The question addressed was which of 14 films that contain antimony would have an ionisation energy of 4.49 eV with a tolerance of 0.04 eV. Calculations with r2SCAN in GPAW were performed on one candidate at a time. Structural relaxation had been carried out separately, with PBEsol, prior to these calculations.

Earlier calculations had already provided the band gap for each candidate, as shown below.

| candidate | crystal structure | film | band gap (eV) |
|---|---|---|---|
| Al2Ga4Sb3As3(11-20) | – | 8 Å, Sb at the surface | 0.74 |
| Ga3SbAs2(11-20) | P3m1 | 8.2 Å | 1.09 |
| In2SbP(11-20) | R3m | 8.8 Å | 1.24 |
| Ga5Sb2P3(110) | – | 10 Å, Sb at the surface | 0.15 |
| Ga5SbAs4(010) | Imm2 | 10.2 Å | 0.61 |
| Na3Li2Zn5Sb5(100) | – | 11 Å, Li at the surface | 0.36 |
| Al2GaSb3(11-20) | – | 9 Å, Sb at the surface | 0.90 |
| CaAgSb(010) | Pnma | 4.6 Å | 0.73 |
| GaSb(11-20) | wurtzite | 8.6 Å | 1.17 |
| AlGa2SbAs2(11-20) | P3m1 | 4.1 Å | 1.82 |
| Al4Ga2Bi3Sb3(11-20) | – | 9 Å, Bi at the surface | 0.72 |
| Ga2BiSb(110) | – | 9 Å, Sb at the surface | 0.47 |
| AlIn2SbAs2(010) | Imm2 | 8.7 Å | 0.96 |
| GaInSbP(11-20) | P3m1 | 6.3 Å | 0.89 |

Earlier results for films that contain antimony showed that those with a larger band gap mostly had a higher ionisation energy, and this guided the choice of candidates.

The search began with In2SbP(11-20), which gave an ionisation energy of 5.06 eV. To lower the result, a candidate with a smaller band gap was selected, namely Al4Ga2Bi3Sb3(11-20) (0.72 eV). It gave 4.52 eV. The crystal was therefore the one sought, and the search concluded.